To identify which of 10 crystals that contain aluminium reaches a transverse speed of sound of 3.0 km/s, within 0.1 km/s, the candidates are calculated in turn with PBE in SIESTA 5.4.2. Known values of the mean atomic mass are given for all candidates in the following table.

```
candidate	mean atomic mass (u)
AlP (wurtzite)	29
La3AlP (Pm-3m)	95
Al2Cu (antifluorite)	39
Ti2Al3 (R-3m)	35
AlAgTe2 (I-42d)	98
Al3Co (Cu3Au type)	35
AlGa2SbP2 (P3m1)	58
TiAlIrRu (P4mm)	92
GaAlN2 (P-4m2)	31
AlRh (CsCl type)	65
```

The choice is guided by earlier results for crystals that contain aluminium, in which those with a higher mean atomic mass mostly have a lower transverse speed of sound.

1. The search starts with Al3Co, giving 3.8 km/s.
2. As the value is too high, AlGa2SbP2 is calculated next, its mean atomic mass being higher at 58 u. The result is 3.0 km/s.

The crystal sought is thus found after two runs.